## A screen of crystals that contain scandium for a given band gap

We look for a band gap of 1.32 eV, within 0.20 eV, among 12 crystals that contain scandium. Each candidate is calculated separately. The method is PBEsol, the program VASP. Earlier calculations give the volume per atom of each candidate. The table below lists them.

| candidate | structure | volume per atom (Å³) |
|---|---|---|
| Sc4Sb2AsP | P2/m | 21.572 |
| ErSc | WC type | 26.309 |
| YSc3Al2N6 | Pm | 11.349 |
| ScNbO4 | Pmn2_1 | 11.348 |
| Sc4Sb3P | Pm-3m | 23.004 |
| ScAl2InN4 | Ama2 | 12.511 |
| Sc3GaN4 | P-43m | 13.518 |
| ScTlTe2 | P4/mmm | 26.348 |
| Y3ScO6 | Cmc2_1 | 13.232 |
| Li2Sc | I4/mmm | 19.870 |
| ScPdSi | Pnma | 16.123 |
| MgScZnAl3O8 | R3m | 10.077 |

For crystals that contain scandium, earlier results link volume per atom and band gap. Where the volume per atom is larger, the band gap is mostly smaller. This helps us pick candidates.

We begin with ErSc and obtain 0.00 eV. Too low. We need a smaller volume per atom, so we take Li2Sc (19.870 Å³). It gives 0.00 eV. This is too low. So we pick a crystal with a smaller volume per atom: Sc3GaN4, with 13.518 Å³. It gives 1.95 eV. The straight line through the last two results reaches the target at a volume per atom of about 15.570 Å³, and ScPdSi (16.123 Å³) is closest among those left. It gives 0.00 eV. The search ends here without a match. From the results so far and the rule behind the search, the wanted crystal should have a volume per atom between 13.518 Å³ and 16.123 Å³. No untried candidate falls in that range. The closest result was that of Sc3GaN4, at 1.95 eV.